# Finding a target maximum zone-centre phonon frequency without LO shift among crystals that contain tantalum

We look for a crystal with a maximum zone-centre phonon frequency without LO shift of 234 cm⁻¹, within 30 cm⁻¹. There are 10 crystals that contain tantalum to choose from. Each candidate is calculated on its own, with HISS in the unnamed plane-wave code.

Earlier calculations give the volume per atom of each candidate. The table lists them.

```json
[
  {"candidate": "La2TaN3O", "structure": "Immm", "volume per atom (Å³)": 14.6},
  {"candidate": "TaSi2", "structure": "Fddd", "volume per atom (Å³)": 14.4},
  {"candidate": "TaAl2N3O", "structure": "Immm", "volume per atom (Å³)": 11.8},
  {"candidate": "TaPd", "structure": "CsCl type", "volume per atom (Å³)": 16.5},
  {"candidate": "Ba2TaFeO6", "structure": "Fm-3m", "volume per atom (Å³)": 13.1},
  {"candidate": "Lu2TaN3O", "structure": "Immm", "volume per atom (Å³)": 13.0},
  {"candidate": "Sc2TaN3O", "structure": "Immm", "volume per atom (Å³)": 12.4},
  {"candidate": "TaNbW2", "structure": "Heusler", "volume per atom (Å³)": 16.6},
  {"candidate": "TaW2Mo", "structure": "Heusler", "volume per atom (Å³)": 16.1},
  {"candidate": "HfTa2SiC4", "structure": "P3m1", "volume per atom (Å³)": 13.4}
]
```

For crystals that contain tantalum, earlier results show that a larger volume per atom mostly goes with a lower maximum zone-centre phonon frequency without LO shift. We use this to pick the next candidate. For TaSi2, the first candidate, the maximum zone-centre phonon frequency without LO shift is 468 cm⁻¹. The result is too high, so we go to a larger volume per atom. The next candidate is TaW2Mo (volume per atom 16.1 Å³). We get 239 cm⁻¹. This value is close enough to 234 cm⁻¹. We have found our crystal.